Which pressure brings ZrTiSi2 (Pmmm) to the target change in volume per atom?

The aim is to find the pressure at which ZrTiSi2 (Pmmm) reaches a change in volume per atom of -9.16 %, to within 0.40 %. We use optB88-vdW calculations, run in CP2K 2026.2. The settings we can compute are limited to 4, 8, 12 and 16 GPa.

At 8 GPa, the first run gives -6.45 %.

That is too high, and one run does not tell us which way to go, so we try a second run at 4 GPa. It gives -3.59 %.

A straight line through the last two runs reaches the target at about 11.8 GPa. The nearest available setting is 12 GPa, which gives -8.90 %.

This is close enough to the target of -9.16 %, and the search ends after three runs.

To keep things easy to follow, all runs are collected below in the order they were done.

```
pressure (GPa)  change in volume (%)
8                              -6.45
4                              -3.59
12                             -8.90
```